We looked for the biaxial strain in the (11-20) plane at which the volume per atom of MgCdSe2 (P3m1) comes to 28.86 Å³, give or take 0.03 Å³. All runs were done with PET-OMat-S in UPET 0.3.1. The available runs cover -0.75, 0, +0.75 and +1.5 %, and nothing in between or beyond.

At +0.75 %, the first result is 28.62 Å³. So far the result is too low. We know that stretching a crystal usually gives it more volume, so the search moves to +1.5 %. That run gives 28.84 Å³. This is close enough to the target of 28.86 Å³, and the search ends after two runs.